**Matching a required band gap within crystals of space group P-3m1 that contain phosphorus**

Which of 8 crystals of space group P-3m1 that contain phosphorus has a band gap of 2.534 eV, to within 0.030 eV? Each candidate is calculated in turn with GLLB-SC in GPAW. The crystal structures were relaxed beforehand with PBEsol.

The mean atomic mass of each candidate is already known and is listed below.

```
candidate,mean atomic mass (u)
SrZn2P2,56.07
SrCd2P2,74.88
BaZn2P2,66.01
CaCd2P2,65.37
CaZn2P2,46.56
Mg3P2,26.97
Mg3AsP,35.76
Ca3P2,36.44
```

Candidates are picked using a trend seen in earlier results for crystals of space group P-3m1 that contain phosphorus, where a higher mean atomic mass mostly goes with a smaller band gap.

The first calculation, for SrCd2P2, gives a band gap of 1.710 eV. The result falls short of the target, so a crystal with a lower mean atomic mass is needed. CaZn2P2, with 46.56 u, gives 1.591 eV. CaZn2P2 goes against the expected trend, moving the result away from the target. Other factors besides the mean atomic mass must matter. As the result is too low, the search moves to a lower mean atomic mass, choosing Mg3P2 (26.97 u). This gives 2.552 eV. The search is complete after three runs, as this is the crystal sought.